### Finding the pressure at which MgV2O6 (C2/m) reaches a target density

Task: find the pressure that gave MgV2O6 (C2/m) a density of 3.98 g/cm³, to within 0.05 g/cm³. The calculations were done with PET-MAD-S 1.6 in UPET 0.3.1. Runs could be carried out only at 0, 2, 4 and 8 GPa, so the search was restricted to these settings.

A first run was made at 0 GPa. It gave 3.09 g/cm³.

At this stage the value was too low. It is known that pressure raises the density. The search therefore continued with 4 GPa, and the result was 3.87 g/cm³.

Since the last step had not gone far enough, we continued to 8 GPa, which gave 4.00 g/cm³.

The run at 8 GPa gave 4.00 g/cm³, which was within the tolerance, so the search ended there.